Among 9 crystals of three elements, we look for one whose elastic constant C12 comes to 53.6 GPa, allowing 3.0 GPa. The elastic constant C12 is obtained with WC in GPAW, candidate by candidate.

The table that follows lists the formation energy of each candidate, taken from earlier calculations.

| candidate | structure | formation energy (eV/atom) |
|---|---|---|
| ZrSiO4 | F-43m | -3.0149 |
| ZrCoP | half-Heusler | -1.0700 |
| ZrCoAs | half-Heusler | -0.9429 |
| MgTiO3 | cubic perovskite | -2.5883 |
| GaBP2 | P-4m2 | -0.1836 |
| LiSc2Co | Heusler | -0.1636 |
| HfInAu | half-Heusler | -0.4646 |
| Ga5As4P | I-4 | -0.3231 |
| Al3AsP2 | P3m1 | -0.5495 |

In the search that follows, one guide is the trend seen earlier for crystals of three elements: where the formation energy is higher, the elastic constant C12 is mostly lower.

Calculated first, HfInAu has an elastic constant C12 of 98.3 GPa. Being too high, the value points to a higher formation energy. Accordingly, LiSc2Co (-0.1636 eV/atom) is calculated next, giving 50.8 GPa. The crystal sought is therefore this one, found within the tolerance of the target after two runs.